Selecting from crystals of four elements by volume per atom

Sought is the one among 15 crystals of four elements whose volume per atom equals 9.201 Å³ within 0.700 Å³. Each candidate is calculated in turn with LDA using the unnamed code.

Already available for all candidates is the mean atomic mass, listed here.

| candidate | structure | mean atomic mass (u) |
|---|---|---|
| LiTa2AgO6 | R32 | 57.3 |
| ZrTlCuN2 | P-4m2 | 77.4 |
| TiSnTeO2 | Pmm2 | 65.2 |
| LaYI2O2 | Imma | 85.6 |
| ScAlGa2O6 | R3 | 30.7 |
| Si2Ge2SnPb3 | Fmm2 | 117.7 |
| LaScTa2O8 | C2 | 56.1 |
| FeNiPt2Si2 | R-3m | 93.5 |
| GaFe2BiO6 | R3 | 48.6 |
| Sr3ZnFe2O6 | P4/mmm | 44.7 |
| Zr4W3MoSi8 | Pm | 77.3 |
| Zn3BeCd4Se8 | Pm | 80.4 |
| Hf3W3Mo2N8 | Pm | 86.9 |
| Al6As3P2N | Cm | 38.6 |
| Ga4Hg11P4Cl16 | C2/m | 90.8 |

Among crystals of four elements, a higher mean atomic mass has mostly gone with a larger volume per atom in earlier results, and the search uses this as a guide.

The first candidate is Ga4Hg11P4Cl16, with a volume per atom of 27.414 Å³.

This is too high, so a crystal with a lower mean atomic mass comes next: ScAlGa2O6, whose mean atomic mass is 30.7 u. It gives 9.593 Å³.

The target of 9.201 Å³ is met within the tolerance by this crystal, and no further candidates are needed.